**Determination of the biaxial strain in the (110) plane at which GaCuSe2 (I-42d) attains a specified minimum direct gap**

At which biaxial strain in the (110) plane does the minimum direct gap of GaCuSe2 (I-42d) come to 1.45 eV, to within 0.01 eV? This is answered here by HSE06 calculations using VASP 6.6.1. Calculations are available only at the settings -1.6, -0.8, 0, +0.8 and +1.6 %.

The initial run is carried out at +0.8 % and gives 1.38 eV. This is too low. Since one run does not show which direction to take, a second run is made at -0.8 %, giving 1.46 eV.

The target of 1.45 eV is thus reached at -0.8 %, with 1.46 eV. The exact target, 1.45 eV, corresponds to about -0.600 % when the runs are interpolated.